The question is which of 10 crystals that contain zinc has a band gap of 2.956 eV, within 0.100 eV. The band gap is calculated with LAK in VASP, one candidate at a time. Structures came from an earlier relaxation with PBEsol. For all candidates, the mean atomic mass is known beforehand:

```
candidate         mean atomic mass (u)
Mg2ZnCd3O6 (Cm)                     46
MgZnAgSn (F-43m)                    79
ZnCd5O6 (P31m)                      60
Mg4ZnCdO6 (Cm)                      31
Zn2Ga (I4/mmm)                      67
ZnPb4 (Ccce)                       179
MgZn6CdO8 (Cm)                      41
Hf2ZnO5 (Cmcm)                      63
ZnO (P6_3mc)                        41
Zn3SnO4 (P3m1)                      47
```

To pick the next candidate, it helps that earlier results for crystals that contain zinc show the band gap mostly falling as the mean atomic mass rises: a higher mean atomic mass tends to mean a smaller band gap. A first run on Zn2Ga yields 0.000 eV. Too low. Moving to a lower mean atomic mass, the next candidate is Mg4ZnCdO6 at 31 u, giving 2.961 eV. Close enough: this is the crystal that was wanted.